## Which pressure gives TaC (rock salt) the wanted volume per atom

This search looks for the pressure at which the volume per atom of TaC (rock salt) comes to 10.91 Å³, within 0.01 Å³, using PBEsol in the unnamed code. Only the settings -2, -1, 0, 0.9, 2.1, 4.5, 9, 15, 22.5 and 30 GPa are available for runs.

At 0 GPa, the first calculation yields 10.94 Å³. The current result is too high, and pressure lowers the volume per atom. The next run therefore uses 9 GPa and yields 10.67 Å³. The last two runs, joined by a straight line, point to roughly 1.00 GPa. At 0.9 GPa, the nearest available setting, the result is 10.91 Å³. With the result inside the tolerance around the target of 10.91 Å³, the search finishes after three runs.

All runs described above appear in the table below, in the order in which they ran.

```json
[
  {"pressure (GPa)": 0, "volume per atom (Å³)": 10.94},
  {"pressure (GPa)": 9, "volume per atom (Å³)": 10.67},
  {"pressure (GPa)": 0.9, "volume per atom (Å³)": 10.91}
]
```